Among 13 crystals of space group Pm, a crystal with a formation energy of −0.367 eV/atom within 0.020 eV/atom is sought. The candidates are calculated one after another with r2SCAN+D3(BJ) in GPAW 26.7.0.

The table below lists the known mean atomic mass of each candidate.

| candidate | mean atomic mass (u) |
|---|---|
| Ga8Se7S | 71.4 |
| In4Se3S | 91.0 |
| WMo3S8 | 60.7 |
| NbMo3SeS7 | 57.0 |
| W2Mo2Te3Se4S | 107.5 |
| W4Te5S3 | 122.5 |
| In8Se7S | 94.0 |
| WMoSe2S2 | 83.6 |
| Hf2Mo2Te5S3 | 106.9 |
| YTaSe5S | 87.1 |
| Al6Ga2Te3Se5 | 67.4 |
| Ti2Te3Se3 | 89.4 |
| TiPt3Se7S | 101.5 |

For crystals of space group Pm, it is known from earlier results that the formation energy is mostly higher where the mean atomic mass is higher. This relation served as a guide in the search.

1. The search is begun with Ti2Te3Se3, giving −0.768 eV/atom.
2. To raise the result, a crystal with a higher mean atomic mass is selected: W4Te5S3 (122.5 u). Its calculation yields −0.358 eV/atom.

The target of −0.367 eV/atom is reached within the tolerance, and the search was completed after two runs with this crystal.